Which of 8 crystals of space group Cmmm that contain oxygen has an effective electron mass of 0.220 mₑ, within 0.010 mₑ? We calculated the effective electron mass one candidate at a time with LDA in SIESTA. The geometries used here come from earlier relaxations with PBEsol.

For each candidate the band gap is already known from earlier calculations:

\begin{tabular}{lr}
\hline
candidate & band gap (eV) \\
\hline
Ba2CaZr3O9 & 3.061 \\
HfGeO4 & 1.384 \\
BaSrHf2O6 & 3.458 \\
MgTa2O6 & 2.441 \\
Ba2CaHf3O9 & 3.435 \\
Li3TaNb2O9 & 1.649 \\
Cs3TaNb2O9 & 1.351 \\
Ba2CaSn3O9 & 0.759 \\
\hline
\end{tabular}

In earlier results for crystals of space group Cmmm that contain oxygen, the effective electron mass was mostly larger where the band gap was larger. The search uses this as a guide.

We started with MgTa2O6, which gives 0.916 mₑ. This is too high, so we turned to a crystal with a smaller band gap: Cs3TaNb2O9, whose band gap is 1.351 eV, gives 0.376 mₑ. A straight line through the last two results puts the target at a band gap of about 1.036 eV. Of the remaining candidates, Ba2CaSn3O9 (0.759 eV) comes nearest, and it gives 0.160 mₑ. Taken together, the results so far and the rule guiding the search place the wanted crystal at a band gap between 0.759 eV and 1.351 eV, but none of the remaining untried candidates falls in that range. The closest result was that of Ba2CaSn3O9, at 0.160 mₑ, so the search ends here after three runs without a match.